We determine the strain along [0001] under uniaxial stress at which the volume per atom of Zr4WC5 (R-3m) reaches 12.328 Å³ within 0.020 Å³, using PBEsol calculations in VASP. Calculations are available only at the following settings: -3, -1.5, 0, +1.5 and +3 %.

The first run, at +1.5 %, gives 12.236 Å³. The current value is too low. Since stretching a crystal usually gives it more volume, the next run uses +3 % and gives 12.330 Å³. With this result inside the tolerance, the search concludes after two runs.